The question is which of 13 tin-doped crystals has a substitution energy of 1.7 eV within 0.3 eV. To answer it, we calculate the substitution energy with r2SCAN in the unnamed plane-wave code, taking the candidates one by one. The table below gives the distance to the site's neighbours of every candidate, taken from earlier calculations.

| candidate | crystal structure | defect | mean distance to neighbours (Å) |
|---|---|---|---|
| ScAlGa2O6 | R3 | Sn-doped, cell of 40 atoms | 2.132 |
| Ta2NbWMo2 | Cmm2 | Sn-doped, cell of 24 atoms | 2.831 |
| YScPt2Bi2 | P-4m2 | Sn-doped, cell of 24 atoms | 2.750 |
| Sc2Ge2Te4Se | Cm | Sn-doped, cell of 36 atoms | 3.093 |
| Ti2O3 | R-3c | Sn-doped, cell of 40 atoms | 2.297 |
| Zr2InC | P6_3/mmc | Sn-doped, cell of 32 atoms | 3.264 |
| CuAsS | Pnma | Sn-doped, cell of 48 atoms | 2.585 |
| La2MgZn3Al4 | P-4m2 | Sn-doped, cell of 30 atoms | 2.722 |
| CrBO3 | R-3c | Sn-doped, cell of 40 atoms | 2.061 |
| ZrP2S6 | P4_2/m | Sn-doped, cell of 36 atoms | 2.422 |
| CoNi3MoSi7 | R3m | Sn-doped, cell of 36 atoms | 2.473 |
| MgZn4O5 | I4/mmm | Sn-doped, cell of 50 atoms | 2.314 |
| IrGe4 | P3_121 | Sn-doped, cell of 30 atoms | 2.688 |

Our choice is guided by earlier results for tin-doped crystals, in which a larger distance to the site's neighbours mostly went along with a lower substitution energy. For the first candidate, Sn-doped IrGe4, the substitution energy comes to 0.1 eV. To raise the result, a candidate with a smaller distance to the site's neighbours is selected: Sn-doped CoNi3MoSi7 (2.473 Å), giving 1.3 eV. By a linear estimate from the last two results, the target should lie at a distance to the site's neighbours of about 2.401 Å. The candidate left that comes nearest is Sn-doped ZrP2S6, with 2.422 Å, and its result is 1.8 eV. Since this is within the tolerance of the target, this crystal is the one we were looking for.